### Choice of pressure for a target lattice parameter a in Ge2TeSe (R-3m)

The pressure at which the lattice parameter a of Ge2TeSe (R-3m) equals 4.0250 Å, to within 0.0020 Å, is found by calculations in UPET with PET-OMAD-S. Only the following settings are available for calculation: 0, 0.5, 1 and 1.5 GPa.

The search begins at 0 GPa, where the value is 4.0456 Å.

The value so far is too high. Since pressure usually shortens the lattice parameters, the next run uses 1 GPa. It gives 4.0202 Å.

Since the target falls between the values at 0 GPa and 1 GPa, the run at 0.5 GPa comes next. The result is 4.0326 Å.

Between 0.5 GPa and 1 GPa there is no further setting, and the target 4.0250 Å falls between their results. Neither is within the tolerance. The best available setting is 1 GPa, which gives 4.0202 Å. Interpolating linearly gives an estimate of about 0.81 GPa.